Finding the strain along [0001] under uniaxial stress that gives AlGaIn2N4 (P3m1) the wanted minimum direct gap

This page tracks a search: what strain along [0001] under uniaxial stress brings the minimum direct gap of AlGaIn2N4 (P3m1) to 0.66 eV, to within 0.02 eV? The calculations use PBE in SIESTA. All structures come from a prior relaxation with PBEsol. Only -2.4, -1.2, 0, +1.2 and +2.4 % are available as settings for the runs.

At 0 %, the first calculation yields 0.56 eV. This is too low, and one run does not show which way to go, so we try +2.4 % next. It gives 0.37 eV.

Fitting a straight line to the last two runs puts the target near −1.3 %. We take −1.2 %, the closest setting, which yields 0.65 eV. With this result inside the tolerance, the search is complete.